**Matching a set minimum direct gap within crystals that contain sulfur**

Among 11 crystals that contain sulfur, the search looks for a minimum direct gap of 1.248 eV, within 0.100 eV. Each candidate receives its own calculation with r2SCAN in VASP 6.6.1. The calculations use crystal structures relaxed beforehand with another method, PBEsol. For every candidate, the mean atomic mass is already known and appears in the table.

| candidate | mean atomic mass (u) |
|---|---|
| CaLa3As3S (P-6m2) | 89 |
| HfSn3S8 (R-3m) | 66 |
| Mg3Zn5SeS7 (P3m1) | 44 |
| NaBiS2 (Fdd2) | 74 |
| Cd3HgS4 (Cmmm) | 83 |
| Ag4Bi4Se7S (R3m) | 116 |
| CaSO4 (F-43m) | 23 |
| Cu2SeC2SN2 (Pm) | 36 |
| LiGaS2 (Pna2_1) | 35 |
| Zn4PbS5 (R3m) | 63 |
| GeS2 (I-42d) | 46 |

In earlier results for crystals that contain sulfur, the minimum direct gap is mostly smaller when the mean atomic mass is higher. The candidates are chosen with this in mind.

The search starts with GeS2, whose minimum direct gap comes out at 3.113 eV.

Since the value lies above the target, the search picks Cd3HgS4, whose mean atomic mass of 83 u is higher. It gives 0.528 eV.

By a linear estimate, the target corresponds to a mean atomic mass of about 73 u. Of the candidates left, NaBiS2 with 74 u comes closest and returns 1.183 eV.

The crystal therefore fits the target, which ends the search.